At what strain along [0001] under uniaxial stress does Cd3Se2S (P3m1) reach a volume per atom of 26.71 Å³, within 0.03 Å³? Calculations with Stillinger-Weber in LAMMPS can answer that, as follows. Of all the settings one might want, only 0, +1.2, +2.4 and +3.6 % can actually be computed.

I started at +2.4 %, which gives 27.08 Å³. The value so far is too high. Since stretching a crystal usually gives it more volume, the next setting to try is 0 %, which gives 26.71 Å³. That falls within the tolerance around the target, which ends the search.